Which pressure gives AlIr (CsCl type) a mean nearest-neighbour distance of 2.5678 Å? A deviation of up to 0.0010 Å is accepted. The mean nearest-neighbour distance is calculated with r2SCAN in VASP. Runs are possible only at 0, 2, 4 and 8 GPa.

The first setting tried is 0 GPa. It yields 2.5930 Å. The result is too high, and pressure usually brings the atoms closer together. So 4 GPa is the next setting. It yields 2.5798 Å.

A linear estimate from the last two points gives about 7.6 GPa. We run the closest available setting, 8 GPa, and get 2.5675 Å. Close enough to the target of 2.5678 Å. The search ends after three runs.